This section describes a search among 10 crystals that contain oxygen for a band gap of 3.47 eV (tolerance 0.10 eV). Candidates were calculated sequentially with r2SCAN+D3(BJ) in GPAW 26.7.0. All calculations used structures that had been relaxed beforehand with PBE.

For all candidates, the mean atomic mass is available beforehand, as listed below.

```
candidate  structure  mean atomic mass (u)
SiGeSnO6          P1                    35
RbKBi2O4          C2                    76
InCuO2      P6_3/mmc                    53
Al2O3           R-3c                    20
ZnAl2O4       spinel                    26
AlGaO3           R3c                    29
MgZnO2        P4/mmm                    30
Li4H3BrO3     P2_1/m                    14
Ga2O3           C2/m                    37
SiGeN2O         P2_1                    29
```

For crystals that contain oxygen, earlier calculations indicate that the band gap is mostly smaller where the mean atomic mass is higher. This relation informed the order in which candidates were examined.

We began with Ga2O3, obtaining a band gap of 2.61 eV. Since the result is too low, a candidate with a lower mean atomic mass was selected, namely AlGaO3 (29 u), which gives 4.33 eV. From the last two results, a linear estimate gives a mean atomic mass of approximately 33 u. Among the candidates not yet calculated, SiGeSnO6 (35 u) is nearest, and its value is 3.49 eV. The search thus ends with this crystal, whose value agrees with the target of 3.47 eV within the tolerance.